Our target is a band gap of 1.386 eV, with a tolerance of 0.050 eV. The candidates are 10 films that contain gallium. We compute their band gaps one by one with PBE in VASP 6.6.1.

The table lists the mean nearest-neighbour distance of each candidate. These values come from earlier calculations.

| candidate | crystal structure | film | mean nearest-neighbour distance (Å) |
|---|---|---|---|
| Al2Ga(001) | I4/mmm | 17.6 Å | 2.86 |
| AlGaBiSb(11-20) | – | 9 Å, Bi at the surface | 2.71 |
| Ga2AsP(11-20) | R3m | 6.0 Å | 2.39 |
| GaAuTeS(11-20) | R3m | 6.4 Å | 2.39 |
| Ga3Sb2P(100) | I-4m2 | 8.5 Å | 2.53 |
| Al2GaAs2P(010) | Imm2 | 12.0 Å | 2.41 |
| Al10Ga5As9P6(100) | – | 10 Å, P at the surface | 2.42 |
| Al5GaN6(10-10) | P31m | 4.7 Å | 1.84 |
| GaP(10-10) | wurtzite | 13.4 Å | 2.35 |
| Al3GaSb2P2(11-20) | R3m | 6.2 Å | 2.48 |

For films that contain gallium, earlier results link the mean nearest-neighbour distance to the band gap. A larger mean nearest-neighbour distance mostly comes with a smaller band gap. The search follows this trend.

Step 1: calculate Ga3Sb2P(100). The result is 0.337 eV. The last result lies below the target. We pick Al5GaN6(10-10), since its mean nearest-neighbour distance of 1.84 Å is smaller. Its result is 1.900 eV. We are above the target. We therefore move to a larger mean nearest-neighbour distance. The candidate GaP(10-10) has 2.35 Å and gives 1.372 eV. The tolerance is met. We have found the crystal after three runs.